### Finding a target ionisation energy among films that contain phosphorus

Which of these 10 films that contain phosphorus has an ionisation energy of 5.15 eV, within 0.03 eV? To find out, we calculate the ionisation energy candidate by candidate, with r2SCAN+D3(BJ) in VASP 6.6.1. The crystal structures used here had been relaxed beforehand with PBE. For reference, we list the band gap of each candidate. These values come from earlier calculations.

```
candidate         crystal structure                   film  band gap (eV)
Tl2AsP(110)                       –  9 Å, P at the surface          0.459
In2AsP(100)                  Pmn2_1                  8.6 Å          1.315
Al3AsP2(100)                  I-4m2                  5.9 Å          0.621
Al3As2P(11-20)                 P3m1                  8.0 Å          1.546
Al2AsP(11-20)                  P3m1                  7.9 Å          2.132
Ga3SbAsP(010)                    Cm                  8.2 Å          1.250
AlInSbP(11-20)                 P3m1                  6.4 Å          0.516
Al2Ga3P5(11-20)                 R3m                  5.8 Å          0.769
In2PN(11-20)                   P3m1                  7.8 Å          0.842
Al4SbAsP2(11-20)                R3m                  8.1 Å          1.172
```

For films that contain phosphorus, earlier results suggest a simple trend: the band gap and the ionisation energy tend to rise together, so a larger band gap mostly means a higher ionisation energy. We let this trend guide the search.

1. We start the search with In2AsP(100) and obtain 5.31 eV.
2. Since the value is too high, the next candidate should have a smaller band gap. We take Al4SbAsP2(11-20), with 1.172 eV, which gives 5.40 eV.
3. For Al4SbAsP2(11-20), the value went the wrong way, contrary to the rule of thumb. The band gap evidently does not decide everything, and the search goes on. We are above the target, and a crystal with a smaller band gap comes next: Al2Ga3P5(11-20), at 0.769 eV. Its result is 5.78 eV.
4. This result for Al2Ga3P5(11-20) lies further from the target, which the rule of thumb did not predict. So the band gap is only part of the picture, and we carry on. We are above the target, and a crystal with a smaller band gap comes next: Tl2AsP(110), at 0.459 eV. Its result is 5.09 eV.
5. A linear estimate gives a band gap of about 0.486 eV. Among the remaining candidates, AlInSbP(11-20) comes closest at 0.516 eV. It gives 5.13 eV.

The result lies within the tolerance, which makes this the crystal sought. No further candidates need to be checked.